Dependence of the volume per atom of NbAlN2 (P-3m1) on biaxial strain in the (0001) plane

This section finds the biaxial strain in the (0001) plane giving NbAlN2 (P-3m1) a volume per atom of 9.432 Å³, within 0.040 Å³, using r2SCAN calculations in the unnamed plane-wave code. Calculations are available only at -2.4, -1.2, 0, +1.2 and +2.4 %.

A first calculation at +2.4 % gives 10.038 Å³. The current value is too high. Since stretching a crystal usually gives it more volume, the next setting is 0 %, which gives 9.644 Å³. From the last two points, a straight line predicts the target at about -1.3 %. Running at -1.2 %, the nearest available value, gives 9.448 Å³. That lies within the tolerance, so no further runs are made.